# Setting the isotropic strain to match a wanted width of the top valence band for GaN (zinc blende)

This search looks for the isotropic strain that brings the width of the top valence band of GaN (zinc blende) to 3.51 eV within 0.03 eV, using the unnamed code with LDA. Only the following settings are available for runs: -2, 0, +2 and +2.5 %.

The first run, at 0 %, gives 3.86 eV. That is too high, and one run does not tell us which way to go, so we try +2 % next. It gives 3.57 eV. From the last two runs, a linear estimate lands at about +2.41 %. The closest setting we have is +2.5 %. There the value is 3.50 eV. This is within the tolerance of the target, so the search stops here.